# Locating a crystal with a given surface energy among films that contain indium

Which of 9 films that contain indium has a surface energy of 0.255 J/m², to within 0.009 J/m²? The surface energy is calculated for one candidate at a time, with PBE in VASP.

The following table gives the mean nearest-neighbour distance for each candidate, as found in earlier calculations.

```
candidate	crystal structure	film	mean nearest-neighbour distance (Å)
InSb(010)	Pmmn	6.1 Å	2.9782
AlInCu(110)	half-Heusler	8.6 Å	2.6209
In6Sb5P(10-10)	P-3m1	3.7 Å	2.9457
InAg(11-20)	WC type	6.5 Å	2.8354
AlGa2In2As5(11-20)	R3m	4.2 Å	2.4886
In3SbAsP(100)	Imm2	11.1 Å	2.6567
GaInSbAs(010)	Pmm2	11.0 Å	2.6408
GaIn2AsP2(100)	Imm2	8.3 Å	2.4562
GaIn4As3P2(100)	Imm2	4.2 Å	2.5224
```

Previous work on films that contain indium shows that a larger mean nearest-neighbour distance mostly comes with a lower surface energy, which gives us a sensible order in which to try the candidates. For In3SbAsP(100), the first candidate, the calculated surface energy is 0.424 J/m². Since the value is too high, we try InAg(11-20), whose mean nearest-neighbour distance is larger at 2.8354 Å. The result is 0.433 J/m². The rule of thumb fails here: InAg(11-20) lies further from the target than before. The mean nearest-neighbour distance is not all that counts, and the search continues. To bring the value down, we pick a crystal with a larger mean nearest-neighbour distance: InSb(010), at 2.9782 Å. This gives 0.251 J/m². This crystal meets the requirement, so no further candidates need to be checked.